We want to find the biaxial strain in the (0001) plane at which Al3As2P (P3m1) has a volume per atom of 22.497 Å³, give or take 0.080 Å³. To get there we run PBEsol calculations in VASP. The settings we can run are -2.4, -1.2, 0, +1.2 and +2.4 %, and those are the only ones available to us.

At 0 %, our first calculation comes out at 22.071 Å³. The result is too low. It helps to recall that stretching a crystal usually gives it more volume. Following that, we try +2.4 %, which gives 22.853 Å³.

The linear estimate from the last two runs is about +1.3 %. We take +1.2 %, the nearest setting we have, which gives 22.459 Å³. That is within the tolerance, and the search stops after three runs.

The table below lists every run from this section, in the order we ran them.

| strain (%) | volume per atom (Å³) |
|---|---|
| 0 | 22.071 |
| 2.4 | 22.853 |
| 1.2 | 22.459 |